**Screening crystals of three elements for a wanted volume per atom**

Goal: find, among 14 crystals of three elements, a crystal whose volume per atom is 11.3 Å³ give or take 0.6 Å³. Method: SevenNet-l3i5+D3(BJ), code: SevenNet, one crystal per run. Each candidate's mean atomic mass is known in advance and given below.

```json
[
  {"candidate": "NaAsSe2", "structure": "R-3m", "mean atomic mass (u)": 64},
  {"candidate": "GaIn2N3", "structure": "Cm", "mean atomic mass (u)": 57},
  {"candidate": "LiAsO3", "structure": "R-3c", "mean atomic mass (u)": 26},
  {"candidate": "Sr4P2O", "structure": "I4/mmm", "mean atomic mass (u)": 61},
  {"candidate": "AlIn2As3", "structure": "P3m1", "mean atomic mass (u)": 80},
  {"candidate": "ZnP2O6", "structure": "C2/c", "mean atomic mass (u)": 25},
  {"candidate": "ZrHfS4", "structure": "C2/m", "mean atomic mass (u)": 66},
  {"candidate": "Sr4SeS3", "structure": "Pm-3m", "mean atomic mass (u)": 66},
  {"candidate": "Al5As3P2", "structure": "R3m", "mean atomic mass (u)": 42},
  {"candidate": "Sc3InO6", "structure": "R3", "mean atomic mass (u)": 35},
  {"candidate": "GaIn2N3", "structure": "Imm2", "mean atomic mass (u)": 57},
  {"candidate": "Al3AsP2", "structure": "P3m1", "mean atomic mass (u)": 36},
  {"candidate": "Mg2Ga2O5", "structure": "P2_1/m", "mean atomic mass (u)": 30},
  {"candidate": "MgZn3S4", "structure": "Pmc2_1", "mean atomic mass (u)": 44}
]
```

Earlier results tell us that for crystals of three elements, the volume per atom is mostly larger when the mean atomic mass is higher. That guides the choice here.

1. The first candidate is Al3AsP2. Its volume per atom comes out as 21.0 Å³.
2. The result is above the target. We move to a lower mean atomic mass and pick ZnP2O6 (25 u), which gives 11.5 Å³.

That is within the tolerance, so this is the crystal we were looking for.